## The change in volume per atom of Al4C3 (R-3m) as a function of pressure

For Al4C3 (R-3m), the pressure is sought at which the change in volume per atom equals -7.74 % within a tolerance of 0.30 %. The change in volume per atom is calculated with PBE using Quantum ESPRESSO. Calculations are available only at 5, 10, 15 and 20 GPa.

Starting at 20 GPa, the calculation gives -9.80 %.
A value that is too low at the very edge of the range leaves only one direction open. Accordingly, 10 GPa is tried next, with a result of -5.49 %.
A linear estimate from the last two runs places the target at about 15.2 GPa. The run is made at 15 GPa, the nearest available setting, and gives -7.76 %.
The result meets the target of -7.74 % within the tolerance, so the search stops after three runs.